# Biaxial strain in the (0001) plane as a control on the mean nearest-neighbour distance of Mg2GeO4 (P-3m1)

I sought the biaxial strain in the (0001) plane at which the mean nearest-neighbour distance of Mg2GeO4 (P-3m1) comes to 1.8756 Å with a tolerance of 0.0005 Å, running MACE-MPA-0 calculations in MACE at several settings. The available data are limited to the settings -1, -0.5, 0, +0.5 and +1 %.

At 0 %, the starting point, the result is 1.8718 Å. It is known that stretching a crystal usually moves its atoms apart. With the current value too low, this points me towards +0.5 %, where the result is 1.8744 Å. The last step went in the right direction but not far enough, so I moved further, to +1 %. This gives 1.8770 Å. No setting meets the tolerance. The target of 1.8756 Å lies between the results for +0.5 % and +1 %, two neighbouring settings, but neither comes close enough. The nearer of the two is +0.5 %, with 1.8744 Å, and a straight line between the two results reaches the target at about +0.73 %.